## Finding a crystal with a chosen surface energy among films that contain phosphorus

The aim is to find which of 8 films that contain phosphorus has a surface energy of 1.12 J/m², to within 0.02 J/m². The surface energy is calculated with PBE+D3(BJ) in CP2K, one candidate at a time.

Earlier calculations provide the mean nearest-neighbour distance of every candidate, as listed in the following table.

```
candidate             crystal structure    film  mean nearest-neighbour distance (Å)
Al2AsP(11-20)                       R3m   5.9 Å                               2.3715
InP(110)                    zinc blende  10.5 Å                               2.5499
In5SbAs2P2(100)                    Imm2   6.6 Å                               2.6209
Al2GaB3P3N3(10-10)                 P31m   9.6 Å                               1.7201
AlGa2In3As3P3(10-10)               P31m   6.2 Å                               2.4469
GaIn2Sb2P(010)                     Imm2  13.3 Å                               2.5906
CaCd2P2(11-20)                    P-3m1   4.3 Å                               2.6624
Al2GaAs2P(010)                     Imm2  12.0 Å                               2.3878
```

For films that contain phosphorus, previous results indicate that the mean nearest-neighbour distance and the surface energy tend to move in opposite directions, a larger mean nearest-neighbour distance mostly accompanying a lower surface energy. The next candidate is chosen with this in mind.

For Al2GaB3P3N3(10-10), the first candidate, the surface energy comes out at 1.70 J/m². The result is above the target, which points to a crystal with a larger mean nearest-neighbour distance. Al2AsP(11-20), whose mean nearest-neighbour distance is 2.3715 Å, gives 1.11 J/m². The search therefore ends here, after two runs, with this crystal as the answer.